## Searching crystals of space group P4/mmm for a target density

Using PBEsol in VASP, we go through 13 crystals of space group P4/mmm one by one, looking for a density of 7.5 g/cm³ within 0.2 g/cm³. The table below lists the mean atomic mass of each candidate, which is already known.

```
candidate,mean atomic mass (u)
La2HfCoO6,61.12
LaInN2,70.44
Ba2TaSnO6,67.03
NbOF2,36.73
BaMoSO2,59.47
Mn3Al5Ag2,51.55
W3MoSe12,99.70
Ru2SnPb3O9,72.43
Zn2Sn2TeSe3,91.59
NaMg4As2P,37.63
Ca2ZrTiO6,31.52
PtRhMo6,109.21
NaLiTa2O6,48.78
```

Among crystals of space group P4/mmm, a higher mean atomic mass has mostly gone with a higher density in earlier results. We use that to guide the choice. The search begins with BaMoSO2. Its density is 6.2 g/cm³. Too low a value calls for a higher mean atomic mass. The candidate Ru2SnPb3O9, with 72.43 u, is calculated next and gives 9.5 g/cm³. The linear estimate from the last two results is a mean atomic mass of about 64.58 u. We take Ba2TaSnO6, at 67.03 u the nearest one left, and get 7.7 g/cm³. So this is the one, and no further candidates need checking.